The task is to find the strain along [001] under uniaxial stress at which Sc2InN3 (P4/mmm) has a density of 5.738 g/cm³, to within 0.010 g/cm³. The answer is sought through PBEsol calculations in the unnamed plane-wave code. The available runs are limited to the settings 0, +1.5, +3 and +4.5 %.

The first calculation, at +3 %, yields 5.769 g/cm³.

The value so far is too high. Since stretching a crystal usually lowers its density, the next setting is +4.5 %, which gives 5.720 g/cm³.

Between the adjacent settings +3 % and +4.5 % the result passes through the target of 5.738 g/cm³, but neither value is within the tolerance. The best available is +4.5 %, at 5.720 g/cm³. By linear interpolation the target would be reached at about +3.9 %.